Among 11 crystals that contain hafnium, we search for one with a band gap of 3.644 eV, within 0.200 eV. Candidates are calculated one at a time with r2SCAN+rVV10 in VASP 6.6.1. Before the calculations, each structure was relaxed with PBEsol.

For all candidates, the mean atomic mass is known beforehand:

```
candidate,structure,mean atomic mass (u)
HfTi3Si4,Pmc2_1,54.3
ZrHfB2,Pmc2_1,72.8
CsHfSb,P4/nmm,144.4
HfVIrWO8,Pmmm,61.1
HfTiO4,I4_1/amd,48.4
HfTi3O8,P2,37.5
Hf2TiVO8,Cm,48.6
HfPt,Cmcm,186.8
BaHf2SnO6,Pmm2,70.9
Zr3HfO8,C222,48.3
BaSc2HfO6,R32,50.2
```

For crystals that contain hafnium, earlier results show that a higher mean atomic mass mostly goes with a smaller band gap, and the choice of candidates follows this.

The search begins with Zr3HfO8, at 4.589 eV. Since the value exceeds the target, BaHf2SnO6 follows, with a higher mean atomic mass (70.9 u) and a result of 3.568 eV. The result is within tolerance, and the search ends with this crystal after two runs.